### Looking through crystals of space group P-6m2 that contain tin for a given c-axis Drude plasma energy

Which of these 13 crystals of space group P-6m2 that contain tin has a c-axis Drude plasma energy of 7.038 eV, within 0.100 eV? The c-axis Drude plasma energy is calculated for one candidate at a time with PBEsol in VASP.

From earlier calculations, we already know the volume per atom of every candidate. The table lists them.

```
candidate  volume per atom (Å³)
In2Ni3Sn                 16.774
Au2PdSn                  20.223
SrGeSn                   28.539
Cu2PdSn                  16.444
Ni2SnBi                  17.714
InCu2Sn                  18.152
BaPtSn                   28.663
Au2SnBi                  23.936
Ag2AuSn                  18.780
Cu2SnBi                  19.658
Cu2SnSb                  18.649
Cu5Sn                    13.900
AgAu2Sn                  21.132
```

The choice is guided by earlier results for crystals of space group P-6m2 that contain tin. There, crystals with a larger volume per atom mostly had a lower c-axis Drude plasma energy. For Cu5Sn, the first candidate, the calculation gives 7.329 eV. The last result sits above the target. Next comes Cu2PdSn, with its larger volume per atom of 16.444 Å³, and it gives 7.280 eV. The result is too high. We move to Ni2SnBi, whose volume per atom is larger at 17.714 Å³, and get 4.673 eV. The linear estimate is a volume per atom of about 16.562 Å³. In2Ni3Sn, whose volume per atom is 16.774 Å³, comes nearest and gives 7.101 eV. This is the one. No further candidates are needed.